To find the thickness of a film with (111) faces at which Mg2Ge (antifluorite) has a minimum direct gap of 0.81 eV, within 0.01 eV, a series of PBEsol calculations was run in VASP 6.6.1. Only the settings 3.7, 7.4, 11 and 14.7 Å were available for the runs.

Starting from 11 Å, the first result is 0.79 eV. The value is below the target. Since one run alone does not indicate the direction, a second calculation follows at 7.4 Å, yielding 0.78 eV.

Since the change was in the wrong direction, the next calculation goes to the other side, to 14.7 Å, and gives 0.81 eV. The result lies within the tolerance, and the search is complete after three runs.